My goal was to find, among 12 crystals that contain nitrogen, one whose mean nearest-neighbour distance comes to 2.197 Å within 0.030 Å. I ran r2SCAN+D3(BJ) calculations in the unnamed code for one candidate at a time.

For guidance I used the known mean atomic mass of each candidate, given in this table.

| candidate | structure | mean atomic mass (u) |
|---|---|---|
| ZnSiN2 | P3m1 | 30.4 |
| ScAlGa2In4N8 | C2 | 48.9 |
| YSc2InN4 | P2/m | 43.7 |
| ScN | rock salt | 29.5 |
| AlGa2In3N6 | Cm | 49.6 |
| AlB5AsN5 | Cm | 18.8 |
| YSc2GaN4 | I4/mmm | 38.1 |
| Si3N4 | P6_3/m | 20.0 |
| H3C4S2NO | P-1 | 13.2 |
| HfNbCN | C2 | 74.4 |
| Ba6GaN5 | P6_3/mcm | 80.3 |
| AlB3N4 | Imm2 | 14.4 |

For crystals that contain nitrogen, previous results suggest that a higher mean atomic mass tends to mean a larger mean nearest-neighbour distance, and I picked candidates accordingly.

1. I started with AlGa2In3N6, whose mean nearest-neighbour distance came out at 1.979 Å.
2. As the last result was too low, the search moved to a higher mean atomic mass and took HfNbCN (74.4 u), giving 2.214 Å.

So this is the crystal I was looking for, and I stopped after two runs.